This search concerned the biaxial strain in the (001) plane needed for HfTi3Si4 (Pm) to reach a volume per atom of 15.527 Å³, within 0.030 Å³. The volume per atom was calculated with MACE-MPA-0, using MACE 0.3.16. Only the settings -2, -1, 0, +1 and +2 % were available for the runs.

The search began at -2 %, which gave 15.094 Å³. The value so far was too low. Since stretching a crystal usually gives it more volume, the next run used -1 %, which gave 15.244 Å³. A linear estimate from the last two runs put the target at about +0.9 %, so the next run was made at the nearest available setting, +1 %. It gave 15.543 Å³. The result lay within the tolerance of the target, so the search for 15.527 Å³ was complete after three runs.